The search is for a crystal among 12 crystals of three elements whose maximum zone-centre phonon frequency without LO shift is 597.0 cm⁻¹ within 10.0 cm⁻¹. Calculations with LDA in GPAW 26.7.0 are done for one candidate at a time. From earlier calculations, mean nearest-neighbour distance is available for every candidate and is given in the table below.

\begin{tabular}{lr}
\hline
candidate & mean nearest-neighbour distance (Å) \\
\hline
BaMoO3 (cubic perovskite) & 2.1526 \\
AlCuPt (Imm2) & 2.5861 \\
LiZnP (half-Heusler) & 2.4279 \\
ScInN2 (R-3m) & 2.2387 \\
TiGaNi2 (Heusler) & 2.4923 \\
TaNbSb2 (Imm2) & 2.7481 \\
Al6SbAs5 (P3m1) & 2.4526 \\
HfTiN2 (P-6m2) & 2.1524 \\
NaLiSe (P4/nmm) & 2.6458 \\
MnCrAl2 (Heusler) & 2.5313 \\
Y3TlC (Pm-3m) & 2.6025 \\
HfPI (P3m1) & 2.6483 \\
\hline
\end{tabular}

Earlier results for crystals of three elements indicate that those with a larger mean nearest-neighbour distance mostly have a lower maximum zone-centre phonon frequency without LO shift, and the choice was guided by this.

The search begins with HfTiN2. Its maximum zone-centre phonon frequency without LO shift comes out as 709.4 cm⁻¹.

To bring the result down, ScInN2 was tried, having a larger mean nearest-neighbour distance of 2.2387 Å. It gives 597.9 cm⁻¹.

The result lies within tolerance, so this is the crystal being searched for.